Which of 13 crystals of space group Imm2 has a volume per atom of 26.15 Å³, within 0.60 Å³? We calculate the volume per atom for one candidate at a time, using LDA in CP2K.

The mean atomic mass of each candidate is already known. It is listed below.

```
candidate,mean atomic mass (u)
Sc2GeTeS3,55
AlIn2SbP2,73
GaB3As2N2,35
Si8GeC,31
Si2Ge,43
AlB3P4,23
In5Sb3As2,109
Al2GaIn2P5,51
Zn3Se2S,64
Al2GaIn2As5,73
Ga2InSb2P,88
Al2GaIn2Sb5,96
Sc3AlN4,27
```

The choice was guided by earlier results for crystals of space group Imm2. In that group, those with a higher mean atomic mass mostly have a larger volume per atom. The first candidate is Al2GaIn2As5. Its volume per atom comes out as 24.25 Å³. The value is too low, so the next crystal needs a higher mean atomic mass. We try Ga2InSb2P (88 u) and get 26.62 Å³. This is within the tolerance. So this crystal is the one, found after two runs.